**Screening of crystals of space group P2_1/c for band gap**

Which of 13 crystals of space group P2_1/c has a band gap of 2.273 eV, within 0.200 eV? To answer this, the band gap is calculated for one candidate at a time with HSE06 in the unnamed plane-wave code. The crystal structures were relaxed beforehand with r2SCAN.

Listed below is the mean atomic mass of each candidate, known before the search.

<table>
<tr><th>candidate</th><th>mean atomic mass (u)</th></tr>
<tr><td>FeAsSe</td><td>69.91</td></tr>
<tr><td>LaAs2</td><td>96.25</td></tr>
<tr><td>TiO2</td><td>26.62</td></tr>
<tr><td>IrSnSe</td><td>129.97</td></tr>
<tr><td>AlWO4</td><td>45.80</td></tr>
<tr><td>RuPSe</td><td>70.34</td></tr>
<tr><td>MgSc2GeO6</td><td>28.28</td></tr>
<tr><td>LiCoF4</td><td>23.64</td></tr>
<tr><td>Ca4GeN4</td><td>32.11</td></tr>
<tr><td>RhP2</td><td>54.95</td></tr>
<tr><td>HfO2</td><td>70.16</td></tr>
<tr><td>CoPdGe2</td><td>77.65</td></tr>
<tr><td>ZrO2</td><td>41.07</td></tr>
</table>

Earlier results for crystals of space group P2_1/c show that those with a higher mean atomic mass mostly have a smaller band gap, and this guides the choice.

As a starting point, TiO2 is calculated, giving a band gap of 3.838 eV. Too high a result leads to AlWO4, a candidate with a higher mean atomic mass (45.80 u). The calculation gives 0.000 eV. Joining the last two results by a straight line gives a mean atomic mass of roughly 34.44 u for the target. With a mean atomic mass of 32.11 u, Ca4GeN4 is the closest of those left, and its result is 2.461 eV. In total three runs were needed to find the crystal that was looked for.